**On the share of Hg replaced by Pb required for a prescribed lattice parameter a of HgS (zinc blende)**

The target is a lattice parameter a of 6.28 Å for HgS (zinc blende), within 0.03 Å. The corresponding share of Hg replaced by Pb is located by a sequence of HSE06 calculations in the unnamed code. The available runs are restricted to 0, 25, 50, 75 and 100 %, and no intermediate settings can be computed.

The first run, at 0 %, gives 5.92 Å. The search began at an extreme of the available settings. The value obtained there was too low, which leaves only settings on one side. Of these, 25 % is taken next and gives 6.09 Å. A straight line through the last two runs reaches the target at about 53 %. The nearest available setting, 50 %, gives 6.26 Å. The result is within the tolerance, so the search is complete after three runs.

The runs described above are listed below in the order in which they were performed.

```
share replaced (%)  a (Å)
0                    5.92
25                   6.09
50                   6.26
```